# Which of the crystals of four elements has the wanted density

Task: pick out, from 13 crystals of four elements, one with a density of 6.27 g/cm³ (within 0.20 g/cm³). The density comes from rVV10 runs in the unnamed plane-wave code, one crystal per run.

We start from the mean atomic mass, which is known for all candidates:

| candidate | mean atomic mass (u) |
|---|---|
| AlB5PN5 (P3m1) | 15.2 |
| ReWSeS3 (P3m1) | 90.9 |
| Al4TeSeS2 (P3m1) | 47.3 |
| Ge2Sb4Te7Se (Cm) | 114.6 |
| HgSnTeSe (R3m) | 131.5 |
| WMoTe2Se2 (P-6m2) | 115.5 |
| Ga3GeBiTe7 (P3m1) | 115.3 |
| V3WTe4Se4 (P3m1) | 96.9 |
| Ga3GeSbSe7 (P3m1) | 79.7 |
| GeSnBi4Se8 (C2/m) | 118.5 |
| ZrHfV2Se8 (C2/m) | 83.6 |
| ZrVMo2Se8 (P-3m1) | 80.5 |
| HfSnTe2Se2 (P3m1) | 118.4 |

We use a rule from earlier results for crystals of four elements. A higher mean atomic mass usually comes with a higher density. This guides the choice. We begin with HgSnTeSe. It gives 7.55 g/cm³. That is too high. So we pick a crystal with a lower mean atomic mass: Ge2Sb4Te7Se, whose mean atomic mass is 114.6 u. It gives 5.93 g/cm³. The last two results, joined by a straight line, point to a mean atomic mass of roughly 118.1 u. Next: HfSnTe2Se2 (118.4 u), result 6.62 g/cm³. Too high. The next candidate should have a lower mean atomic mass. We take Ga3GeBiTe7 (115.3 u), which gives 6.37 g/cm³. That is the crystal we wanted. It took four runs.